Screening crystals that contain indium for a specified elastic constant C11

Among 11 crystals that contain indium, we seek an elastic constant C11 of 146 GPa, allowing a deviation of 8 GPa. Calculations with MACE-MPA-0 in MACE proceed one candidate at a time.

The starting point is the volume per atom of each candidate, which earlier calculations supply as follows.

```
candidate,structure,volume per atom (Å³)
InN,rock salt,12.93
Ga3In2N5,R3m,13.39
Ga3InB,Pm-3m,18.08
InSiPb,P6_3/mmc,25.46
LiInTeSe,P3m1,24.69
InCu9SnSb,P4mm,14.54
Mn2InAu,P4/mmm,17.10
YSc3Ga3In2P9,P31m,19.15
InNi6Sn,P-6m2,12.96
InCuSn2,P4/mmm,23.49
Sc2GaInS6,P-6m2,22.27
```

The choice of the next candidate follows a trend seen in earlier results for crystals that contain indium: a larger volume per atom mostly comes with a lower elastic constant C11.

A first calculation, for Mn2InAu, returns 85 GPa. Since the result falls short of the target, the next candidate has a smaller volume per atom. We take Ga3In2N5 (13.39 Å³) and find 224 GPa. The last two results, joined by a straight line, point to a volume per atom of about 15.47 Å³. Of the candidates left, InCu9SnSb (14.54 Å³) comes closest, and its calculation returns 145 GPa. The result meets the target of 146 GPa, so this crystal is the one sought.